Given 11 crystals of space group R-3m that contain selenium, we look for one whose density equals 6.13 g/cm³ within 0.10 g/cm³, calculating candidates one by one with MACE-MPA-0 in MACE.

Each candidate's mean atomic mass, known in advance, is given below.

```
candidate,mean atomic mass (u)
Ge2SeS,64
MgZnSe2,62
Pb2SeS,131
Ge4SnSe5,80
Sn5Te4Se,118
Tl2CdSe2O6,70
SrPbSe2,113
BeAu4Se6,116
Sn2SeS,87
NaBiSe2,97
Pb5Se2S3,129
```

In earlier results for crystals of space group R-3m that contain selenium, crystals with a higher mean atomic mass mostly have a higher density. This rule, which applies to crystals of space group R-3m that contain selenium, directs the search. The first run concerns Pb2SeS and gives 7.60 g/cm³. The value exceeds the target, so the choice moves to a lower mean atomic mass. NaBiSe2 (97 u) gives 5.85 g/cm³. This is too low, so a crystal with a higher mean atomic mass is tried next: SrPbSe2, whose mean atomic mass is 113 u. It gives 6.07 g/cm³. The condition is satisfied, and the search is complete after three runs.